**Change in volume per atom of AlAuTeSe (Pmm2) as a function of pressure**

This section searches for the pressure that gives AlAuTeSe (Pmm2) a change in volume per atom of −5.45 %, with a tolerance of 0.50 %. All runs use r2SCAN+D3(BJ), as implemented in VASP. Calculations are available only at 2, 4, 6 and 8 GPa.

We start at 4 GPa, which gives −9.49 %.

The result is too low. With only one point the direction is unknown, so the next run is at 8 GPa, giving −14.74 %.

A straight line through the last two runs reaches the target at about 0.9 GPa. The nearest available setting is 2 GPa, which gives −5.74 %.

This run is within the tolerance, and the search concludes after three runs.